# Finding the pressure that gives Mg2ZnCdO4 (R3m) a chosen band gap

I want to find the pressure at which Mg2ZnCdO4 (R3m) has a band gap of 1.54 eV, within 0.01 eV. For this I use WC in SIESTA 5.4.2. The runs I have available cover 0, 1.5, 3 and 4.5 GPa and nothing in between.

My first calculation is at 0 GPa. It gives 1.51 eV. My first run used a setting at one end of the range, and the value came out too low. That leaves settings on one side only, so I try 3 GPa next, which gives 1.58 eV. If the value changed linearly, the target would be reached at about 1.3 GPa. The closest available setting is 1.5 GPa. It gives 1.54 eV. That is within the tolerance, so I stop here.

The table below lists all the runs I have just described, in the order in which I made them.

| pressure (GPa) | band gap (eV) |
|---|---|
| 0 | 1.51 |
| 3 | 1.58 |
| 1.5 | 1.54 |